Let me now determine at which biaxial strain in the (100) plane the maximum zone-centre phonon frequency without LO shift of SiGe3 (C2/m) equals 441 cm⁻¹ to within 2 cm⁻¹. I calculate it with PET-OMAD-S, running UPET. Runs are possible at -1.6, -0.8, 0, +0.8 and +1.6 %, and at no other settings.

I begin at 0 %, which gives 446 cm⁻¹. The result lies above the target, and a second run is needed to find the direction. At -0.8 % it comes out at 455 cm⁻¹. A linear estimate based on the last two runs points to about +0.44 %. At +0.8 %, the nearest available setting, the result is 437 cm⁻¹. I end the search without a match. Settings 0 % and +0.8 % bracket 441 cm⁻¹, yet both miss it by more than the tolerance. I report +0.8 %, the closer one, with 437 cm⁻¹, and note that linear interpolation puts the target near +0.44 %.